A value of the share of Cd replaced by Hg is looked for at which the density of Cd4Te3Se (Cm) lies within 0.1 g/cm³ of 6.1 g/cm³. The calculations are done in VASP with r2SCAN. Runs are restricted to a fixed set of settings, namely 0, 25, 50, 75 and 100 %.

At 0 %, the first run gives 5.6 g/cm³.

The first run was made at an end of the range, and the value obtained was too low. Only the settings on one side therefore remain, so 25 % is tried next. It gives 6.1 g/cm³.

The required accuracy has been reached, and the search is finished with two runs.